The task is to find, among 15 crystals of two elements, one with a linear thermal expansion coefficient at 300 K of 50 ×10⁻⁶/K ± 1 ×10⁻⁶/K. Candidates are calculated one after another with PBEsol in VASP.

The shear modulus of each candidate is known from earlier calculations and is listed in the table below.

| candidate | shear modulus (GPa) |
|---|---|
| CaH2 (fluorite) | 32 |
| TiCu (Pnma) | 47 |
| Ni3Ge (Cu3Au type) | 99 |
| Cu2Sb (P4/nmm) | 43 |
| AlRu (NiAs type) | 70 |
| LaBi (rock salt) | 28 |
| NbGa3 (I4/mmm) | 97 |
| CoTe2 (Pnnm) | 50 |
| Al3Pt5 (Cmmm) | 83 |
| Pt3Ir (Cu3Au type) | 109 |
| SrAs (P-62m) | 25 |
| CuRh (P4/mmm) | 65 |
| CsBr (CsCl type) | 9 |
| Al3Ru2 (I4/mmm) | 114 |
| TiBe (CsCl type) | 78 |

A guide for the search comes from earlier results for crystals of two elements. Within this group, a higher shear modulus mostly goes with a smaller linear thermal expansion coefficient at 300 K. The first run is for Pt3Ir and gives 8 ×10⁻⁶/K. Because the last result falls short of the target, CsBr is taken next for its lower shear modulus of 9 GPa. Its result is 50 ×10⁻⁶/K. This crystal is the one that was looked for, so the search ends here.